The Young's modulus of crystals of space group Cm: a targeted search

Which of 12 crystals of space group Cm has a Young's modulus of 95.57 GPa, within 10.00 GPa? The candidates are calculated one by one with PET-OMAD-S in UPET 0.3.1. The mean nearest-neighbour distance of each candidate is known from earlier calculations and is listed below.

```
candidate    mean nearest-neighbour distance (Å)
Na2HgSnSe3S                                 2.61
TaNbN                                       2.14
Sc5AlN6                                     2.07
Ga3SbAsP                                    2.42
AlGa3In2P6                                  2.39
MgZn2CdSeS3                                 2.39
Mg4TeS3                                     2.49
MgCd6Te6Se                                  2.75
Mg4IBr7                                     2.65
MgZrAl4N6                                   1.91
SiGe2Sn3C6                                  1.98
SiGe3Sn2N8                                  1.95
```

Earlier results for crystals of space group Cm show that those with a larger mean nearest-neighbour distance mostly have a lower Young's modulus. This guides the choice of candidates.

For Mg4IBr7, the first candidate, the calculated Young's modulus is 43.93 GPa.

This is too low, so a crystal with a smaller mean nearest-neighbour distance is taken next: Mg4TeS3, whose mean nearest-neighbour distance is 2.49 Å. It gives 40.75 GPa.

The result for Mg4TeS3 moved away from the target, contrary to the rule of thumb, so the mean nearest-neighbour distance is evidently not the only factor. The search continues. Since the value is too low, a candidate with a smaller mean nearest-neighbour distance follows, namely AlGa3In2P6 with 2.39 Å. The calculation gives 96.83 GPa.

This crystal is the one looked for, and no further candidates need to be examined.